Which of 12 crystals that contain molybdenum has a maximum zone-centre phonon frequency without LO shift of 209.72 cm⁻¹, within 30.00 cm⁻¹? Candidates are calculated one by one, using SevenNet-l3i5 in SevenNet 0.13.0.

Values of volume per atom from earlier calculations are available for all candidates and are given here.

\begin{tabular}{lrr}
\hline
candidate & structure & volume per atom (Å³) \\
\hline
HfWMo2N4 & C2/m & 10.69 \\
WMoO6 & P4/mmm & 14.33 \\
WMo & Cmmm & 16.08 \\
TiNbCo8Mo2 & P3m1 & 12.31 \\
Cu2Ir2W3Mo & Pm & 14.69 \\
CoMoSi & half-Heusler & 14.44 \\
MoSnTe2S2 & Imm2 & 28.59 \\
WMo & CsCl type & 16.04 \\
ReMoC2S2 & P2/m & 14.47 \\
TiMoSi2 & Pmn2\_1 & 14.56 \\
Ta2MoN3 & P-6m2 & 10.68 \\
TiCoAuMo & P4mm & 15.05 \\
\hline
\end{tabular}

Earlier results for crystals that contain molybdenum show that those with a larger volume per atom mostly have a lower maximum zone-centre phonon frequency without LO shift. This guides the choice of candidates.

The first candidate is CoMoSi, with a maximum zone-centre phonon frequency without LO shift of 375.60 cm⁻¹. The value exceeds the target. We therefore moved to WMo (Cmmm), whose volume per atom is larger at 16.08 Å³, and obtained 216.60 cm⁻¹. The result lies within tolerance of the target of 209.72 cm⁻¹, so the search closes with this crystal.